Question: which of 10 crystals of space group Cm that contain nitrogen has a formation energy of -0.964 eV/atom, within 0.060 eV/atom? The formation energy is calculated with PBE in SIESTA, one candidate at a time. The volume per atom of each candidate, known from earlier calculations, is listed below.

\begin{tabular}{lr}
\hline
candidate & volume per atom (Å³) \\
\hline
Hf2Ti2CN3 & 11.0 \\
Zr3Nb3CN5 & 11.6 \\
Al3Ga3P5N & 19.4 \\
Al6AsN5 & 12.3 \\
Al2GaIn3As3N3 & 19.9 \\
Zr7HfC3N5 & 12.5 \\
Sc2AlGaIn2N6 & 13.9 \\
Ta2NbCN2 & 11.8 \\
AlGa2As3N6 & 14.1 \\
Zr2Hf2CN3 & 12.2 \\
\hline
\end{tabular}

The selection uses a trend seen in earlier results for crystals of space group Cm that contain nitrogen: a larger volume per atom mostly comes with a higher formation energy.

First, Ta2NbCN2 is calculated, giving -1.048 eV/atom. This is too low, so a crystal with a larger volume per atom is next: Al6AsN5, with a volume per atom of 12.3 Å³. It gives -1.137 eV/atom. The rule fails for Al6AsN5, whose result is further from the target. The volume per atom is not all that counts. Since the result falls short of the target, the search turns to Sc2AlGaIn2N6, whose volume per atom is larger, at 13.9 Å³. Its result is -0.994 eV/atom. This crystal satisfies the tolerance for the target value -0.964 eV/atom, which ends the search after three runs.